Finding the strain along [111] under uniaxial stress that gives Ni2AgSn (Heusler) a set Fermi velocity

This section looks at the Fermi velocity of Ni2AgSn (Heusler). We look for the strain along [111] under uniaxial stress where it equals 6.673 ×10⁵ m/s, within 0.004 ×10⁵ m/s. All runs use MS2 in GPAW 26.7.0. The relaxation of the structures was done beforehand, with PBEsol. Only the following settings are possible for the runs: -3, -1.5, 0, +1.5 and +3 %.

We begin with a run at 0 %. It gives 6.666 ×10⁵ m/s. This is too low. One run does not show which way to go. So we make a second run at -1.5 %. It gives 6.675 ×10⁵ m/s. This is within the tolerance of the target, so the search ends.